One by one, 9 films with (0001) faces can be calculated with LDA in the unnamed code. The question is which of them has a density of states near the Fermi level of 0.633 states/eV per atom, within 0.020 states/eV per atom. Earlier calculations give the mean nearest-neighbour distance of each candidate, as listed below.

```
candidate        crystal structure                    film  mean nearest-neighbour distance (Å)
Mn3Al3Ir2(0001)                  –  8 Å, Al at the surface                               2.4365
TaGeAs(0001)                     –  9 Å, As at the surface                               2.6130
Mg3Mn3Ir2(0001)                  –  8 Å, Mg at the surface                               2.4140
Ru3Mo(0001)               P6_3/mmc                  10.7 Å                               2.5675
Ti2O3(0001)                   R-3c                  11.5 Å                               1.9229
Mn3Ir(0001)                      –  8 Å, Mn at the surface                               2.3315
Ag(0001)                  P6_3/mmc                   7.1 Å                               2.8159
TaGe2(0001)                      –  9 Å, Ge at the surface                               2.5856
TaSiGe(0001)                     –  9 Å, Si at the surface                               2.5305
```

Earlier results for films with (0001) faces show that those with a larger mean nearest-neighbour distance mostly have a lower density of states near the Fermi level. This guides the choice of the next candidate.

We begin with Mn3Al3Ir2(0001). Its density of states near the Fermi level comes out as 0.862 states/eV per atom. That is too high, so the next candidate should have a larger mean nearest-neighbour distance: TaGe2(0001), at 2.5856 Å. It gives 0.633 states/eV per atom. This time the value, 0.633 states/eV per atom for TaGe2(0001), lies within tolerance, so the search stops after two runs.